## Selecting from crystals that contain chromium by formation energy

The task is to find, among 11 crystals that contain chromium, a crystal whose formation energy is 0.427 eV/atom, to within 0.040 eV/atom. Each candidate is calculated in turn with PBEsol in VASP. We begin with what is already known. Earlier calculations provide the mean nearest-neighbour distance for every candidate, and these values are collected here.

| candidate | structure | mean nearest-neighbour distance (Å) |
|---|---|---|
| Cr3Ge | Cmmm | 2.4091 |
| CrWSe6 | P4/nmm | 2.2925 |
| TiNb5Cr2C4 | Pm | 2.0896 |
| TaCrTe4 | Cmmm | 2.6536 |
| Cr3FeS8 | R-3 | 2.2675 |
| CrFeBi2 | P-3m1 | 2.7226 |
| CrCd2Ge2 | Imm2 | 2.6167 |
| VCrCN | Cm | 2.0042 |
| CrMo2N3 | Cmc2_1 | 2.0751 |
| CrAu4 | C2/m | 2.8153 |
| CrCoSn2 | P2/m | 2.6195 |

For crystals that contain chromium, a larger mean nearest-neighbour distance has mostly gone together with a higher formation energy in earlier results. We use this to decide which candidate to try. Our first choice is CrCoSn2, and its formation energy turns out to be 0.026 eV/atom. As the value falls short of the target, a crystal with a larger mean nearest-neighbour distance is chosen next. This is CrFeBi2, at 2.7226 Å, and the result is 0.411 eV/atom. Since the result lies within the tolerance of the target, this is the crystal we were searching for.